## Searching among films that contain tungsten for a given surface energy

Among 10 films that contain tungsten, we look for one whose surface energy is 1.534 J/m², allowing 0.070 J/m². Each candidate's surface energy is calculated in turn using PBEsol in Quantum ESPRESSO 7.5. The following table gives the mean nearest-neighbour distance of every candidate, as found in earlier calculations.

```
candidate	crystal structure	film	mean nearest-neighbour distance (Å)
ZrCu2WO6(11-20)	R-3	7.8 Å	1.8672
WN(11-20)	wurtzite	8.7 Å	1.9869
WMo4(010)	Fmmm	8.9 Å	2.6489
WMoSi4(100)	C2/m	15.6 Å	2.5591
WMo(010)	Cmme	4.4 Å	2.5621
Nb2W3(010)	Fmmm	6.8 Å	2.7223
NiW3(111)	Cu3Au type	6.7 Å	2.6746
ZrWN2(11-20)	P-6m2	3.6 Å	2.0367
W2Mo5(001)	C2/m	10.3 Å	2.6086
FeW3(110)	Fm-3m	8.7 Å	2.5951
```

To decide which candidate to try, we rely on earlier results for films that contain tungsten, in which those with a larger mean nearest-neighbour distance mostly also have a higher surface energy.

The search starts with ZrCu2WO6(11-20), for which the result is 1.004 J/m². That is too low, so the next candidate should have a larger mean nearest-neighbour distance: ZrWN2(11-20), with 2.0367 Å, which gives 1.520 J/m². This is the crystal we were looking for, so the search ends here after two runs.